Target: a density of 5.232 g/cm³ for In2AsP (R3m), within 0.050 g/cm³. The share of P replaced by N is varied in PET-OMAD-S runs with UPET. The only available settings are 0, 25, 50, 75 and 100 %.

At 25 %, the first run gives 5.425 g/cm³. This is above the target. With a single run the direction is unclear, so 0 % is tried next: 5.199 g/cm³. With this result inside the tolerance, the search is complete.